Finding the strain along [010] under uniaxial stress that gives ScAlCu2O4 (C2/m) a chosen uniaxial stress

Using r2SCAN in VASP, we look for the strain along [010] under uniaxial stress at which ScAlCu2O4 (C2/m) has a uniaxial stress of 1.1 GPa, give or take 0.2 GPa. The available settings are -1, -0.5, +0.5 and +1 %. Calculations at any other setting cannot be requested.

The search begins with a run at +1 %, which gives 2.1 GPa. So far the result is too high, and more stretching needs more tensile stress. The search therefore moves to −0.5 %, on the side that corrects this, and obtains −1.1 GPa.

From a straight line through the last two points, the target should lie near +0.53 %. The nearest setting we can use is +0.5 %, and it gives 1.0 GPa. The result is within the tolerance, which ends the search.